**Shear strain between [001] and [110] needed for a chosen minimum direct gap in CdS (zinc blende)**

The minimum direct gap of CdS (zinc blende) should come to 2.93 eV, give or take 0.01 eV. We vary the shear strain between [001] and [110] and compute the minimum direct gap with SCAN0 in VASP. Before the calculations, the structures were relaxed with r2SCAN. Calculations exist for 0, +2.25, +4.5 and +6.75 % and for no other settings.

Starting at 0 % yields 2.98 eV. After a first run at the end of the range that came out too high, only one direction is left. +2.25 % gives 2.94 eV. That matches 2.93 eV within the tolerance, and the search is done.